### A search over strain along [0001] under uniaxial stress for a chosen maximum atomic spin moment of TiCo6SiGe5 (P-6m2)

This search concerned the strain along [0001] under uniaxial stress needed for TiCo6SiGe5 (P-6m2) to reach a maximum atomic spin moment of 0.252 μB, within 0.010 μB. The maximum atomic spin moment was calculated with PBE, using VASP. Only the settings -2, -1, 0, +1 and +2 % were available for the runs.

The first value obtained, at −1 %, was 0.001 μB. Too low a value had been obtained, and with only one run the direction was unclear. At +1 %, the second run gave 0.225 μB.

The change had been in the right direction but too small, so +2 % was tried next and gave 0.286 μB. Although the target of 0.252 μB fell between the results for the neighbouring settings +1 % and +2 %, both missed it by more than the tolerance. The best of them was +1 %, which gave 0.225 μB. A linear estimate put the target at about +1.4 %.